Using PBE in CP2K, we looked for the biaxial strain in its plane at which the work function of NbS2 (single layer) equals 6.20 eV to within 0.01 eV. The settings open to us are 0, +1, +2 and +3 %, and no runs are possible in between.

The search begins at 0 %, where the value is 6.16 eV. The first run used the setting at the very end of the range, and its result came out too low. That leaves only the settings on one side of it, so the next run used +1 %, which gave 6.20 eV. With that, the result sits within the tolerance of the target, and the search closes after two runs.